The task is to find the biaxial strain in the (001) plane at which Mo (bcc) has a Fermi velocity of 7.832 ×10⁵ m/s, within 0.020 ×10⁵ m/s. The calculations use PBE in ABINIT. Runs are possible only at 0, +0.8, +1.6 and +2.4 %.

The first run, at +1.6 %, gives 7.628 ×10⁵ m/s.

The result is too low, and one run cannot show the direction. So the next run is at +2.4 %, which gives 7.461 ×10⁵ m/s.

The linear estimate from the last two runs is about +0.62 %. The next run uses the nearest available setting, +0.8 %, and gives 7.751 ×10⁵ m/s.

A linear estimate from the last two runs puts the target at about +0.35 %. The closest setting on offer is 0 %. It gives 7.846 ×10⁵ m/s.

This is within the tolerance of the target. The search ends with four runs in total.